For Pt2SiGe (P4/mmm), the aim is to find the pressure at which the lattice parameter c comes to 6.9396 Å within 0.0050 Å. Calculations with PET-OMat-S, carried out in UPET 0.3.1, settle the matter. Runs are possible at no settings other than 0, 2, 4 and 8 GPa, so the question can be answered only to within the spacing of this set.

A first calculation at 0 GPa yields 6.9483 Å. It is known that pressure usually shortens the lattice parameters. With the current value too high, this fixes the side on which the search must continue, and the run with 2 GPa returned 6.9251 Å. With 0 GPa and 2 GPa adjacent among the available settings and their results lying on opposite sides of 6.9396 Å, no setting remains that could satisfy the tolerance. The nearest result, 6.9483 Å, comes from 0 GPa. A linear estimate between the two suggests that the target would be met at about 0.7 GPa.